The question: at which biaxial strain in the (0001) plane does the minimum direct gap of Sc2GaInO6 (R3) reach 3.016 eV, within 0.008 eV? Calculations with PBE in FLEUR MaX-R8.1 answer it. Runs are available only at 0, +0.5, +1 and +1.5 %.

The starting point is 0 %. There the value is 3.104 eV. The search starts at the edge of the range of settings. That first value is already too high. So every remaining candidate lies on one side. Next comes +0.5 %. The result is 3.072 eV. The last two runs define a straight line. That line hits the target at roughly +1.38 %. The run at +1.5 %, the nearest setting, gives 2.998 eV. Between +0.5 % and +1.5 % the value crosses the target. So we choose +1 % next, which gives 3.037 eV. +1 % and +1.5 % are neighbouring settings. The target of 3.016 eV lies between their results. Neither result is within the tolerance. The closest run is +1.5 %, at 2.998 eV. A straight line between the two results reaches the target at about +1.27 %.

All runs so far are collected below in the order in which they were carried out.

| strain (%) | minimum direct gap (eV) |
|---|---|
| 0 | 3.104 |
| 0.5 | 3.072 |
| 1.5 | 2.998 |
| 1 | 3.037 |